## Finding the strain along [1-100] under uniaxial stress that gives BN (P6_3/mmc) a chosen mean nearest-neighbour distance

Here the mean nearest-neighbour distance of BN (P6_3/mmc) should come out at 1.444 Å, within 0.001 Å. The unknown is the strain along [1-100] under uniaxial stress. We search for it with rVV10 runs in the unnamed code. Bear in mind that the runs are limited to -2.4, -1.6, -0.8 and 0 %.

At 0 %, the starting point, the value is 1.452 Å.
The result so far is too high. Physics gives a guide here: stretching a crystal usually moves its atoms apart. Following it, we choose -1.6 % and obtain 1.435 Å.
A linear estimate from the last two points puts the target near -0.75 %. We run at -0.8 %, the closest setting on offer, and get 1.444 Å.
The result falls within the tolerance. No further runs are needed.